At which biaxial strain in the (0001) plane does the mean nearest-neighbour distance of Ir (hcp) reach 2.693 Å, within 0.003 Å? This is determined by calculations with SevenNet-0 in SevenNet. Calculations can be carried out at -3, -2, -1 and 0 % and at no other settings.

Run 1, at 0 %: 2.735 Å. Because stretching a crystal usually moves its atoms apart, and the value obtained so far is too high, the search was moved to -1 %. This run gave 2.721 Å. The last two runs, joined by a straight line, put the target near -3.0 %. At -3 %, the nearest available setting, 2.666 Å is obtained. By a straight line through the two latest results, the target lies at about -2.0 %. The run at -2 %, nearest to it, gives 2.694 Å. The value is within the tolerance, and the search was stopped here, after four runs.